For AlGaCu2O4 (P-3m1), the biaxial strain in the (0001) plane is sought at which the density amounts to 5.640 g/cm³, with a tolerance of 0.010 g/cm³. Calculations with PBEsol in VASP serve to find it. The settings open to calculation are restricted to -1, 0, +1 and +2 %.

The first run, at 0 %, gives 5.726 g/cm³. The value obtained so far is too high. Since stretching a crystal usually lowers its density, the next run is made at +2 %, which gives 5.546 g/cm³. A straight line drawn through the last two points meets the target at about +1.0 %. The next run is carried out at the nearest available setting, +1 %, with the result 5.635 g/cm³. The deviation from the target of 5.640 g/cm³ is within the tolerance, so the search stops here, after three runs in all.